I searched for the pressure at which the Fermi velocity of TiAl (P4/mmm) comes to 3.76 ×10⁵ m/s, with a tolerance of 0.01 ×10⁵ m/s, running PBE in Quantum ESPRESSO 7.5. I can only run the calculations at 0, 3, 6 and 9 GPa, so the answer has to come from one of those settings.

I started at 0 GPa and got 3.66 ×10⁵ m/s. A run at one limit of the range gave a value that is too low. The search can only move inward from there. Next comes 6 GPa, with a result of 3.76 ×10⁵ m/s. That falls inside the tolerance, and the search took two runs in total.